# Looking for the biaxial strain in the (010) plane that gives WMo3Te8 (Pmm2) the wanted density

Looking for the biaxial strain in the (010) plane that puts the density of WMo3Te8 (Pmm2) at 7.982 g/cm³ to within 0.020 g/cm³, using rev-vdW-DF2 calculations in CP2K 2026.2. The available settings are limited to -1.6, -0.8, 0, +0.8 and +1.6 %, and the answer must be sought among these.

First run at 0 %: 7.884 g/cm³. The value so far is too low. Since stretching a crystal usually lowers its density, the next run uses -0.8 %, which gives 7.979 g/cm³. Close enough to 7.982 g/cm³, so we're done.